Runs with PBE in CP2K were carried out on Si2Ge5Sn (R3m) to find the pressure that gives a volume per atom of 23.10 Å³, within 0.08 Å³. The runs are limited to 0, 1.5, 3 and 4.5 GPa, and no other settings can be calculated.

A first run was made at 0 GPa, giving 24.60 Å³.
The value obtained so far is too high. Since pressure lowers the volume per atom, the next run is made with 3 GPa, which gives 23.51 Å³.
The linear estimate based on the last two runs is about 4.1 GPa. Since 4.5 GPa is the nearest available setting, it was chosen, giving 23.05 Å³.
The tolerance is met, so the search is ended here.